Among 12 crystals that contain indium, we look for one whose minimum direct gap comes to 1.763 eV, allowing 0.050 eV either way. We calculate the minimum direct gap with WC in ABINIT, one crystal at a time. These calculations did not relax the structures themselves. The structures had already been relaxed with r2SCAN.

The table below lists the mean atomic mass of each candidate, which is already known:

\begin{tabular}{lr}
\hline
candidate & mean atomic mass (u) \\
\hline
AlGa2In3P6 (Pm) & 58.06 \\
Be2InCuS4 (I-42m) & 40.58 \\
VIn2PO8 (Amm2) & 36.63 \\
ScInN2 (Pmn2\_1) & 46.95 \\
Al2InP3 (P3m1) & 43.62 \\
YSc2InN4 (I-4m2) & 43.71 \\
Al2InSbP2 (Imm2) & 58.75 \\
Sc2AlIn3N6 (P2/m) & 45.45 \\
YAlInN3 (Imm2) & 45.45 \\
AlInCdTe4 (I-4) & 109.23 \\
K2InBO4 (F-43m) & 33.48 \\
Al2InP2N (Imm2) & 40.79 \\
\hline
\end{tabular}

Earlier results for crystals that contain indium show that those with a higher mean atomic mass mostly have a smaller minimum direct gap. We can use this to guide our choice among the candidates.

1. The first candidate is K2InBO4. Its minimum direct gap comes out as 2.079 eV.
2. To bring the value down, a crystal with a higher mean atomic mass is needed. Al2InP3, with a mean atomic mass of 43.62 u, gives 1.763 eV.

We can stop here: this crystal meets the target of 1.763 eV.